Search over biaxial strain in the (001) plane for a target in-plane stress in Y2ZnRh (P4/mmm)

This record follows a search for the biaxial strain in the (001) plane that brings the in-plane stress of Y2ZnRh (P4/mmm) to 2.675 GPa, within 0.400 GPa. All runs used WC in SIESTA. Results can be looked up for the settings -3, -1.5, +1.5 and +3 %, but not for any intermediate setting.

The search begins with a run at +3 %. The result is 3.684 GPa. We know that more stretching needs more tensile stress. With the value too high, the next run uses +1.5 % and gives 1.926 GPa. The closest result is 1.926 GPa, obtained with +1.5 %. That setting and its neighbour form the pair +1.5 % and +3 %, whose results bracket 2.675 GPa without either falling within the tolerance. A straight line between them meets the target at approximately +2.1 %.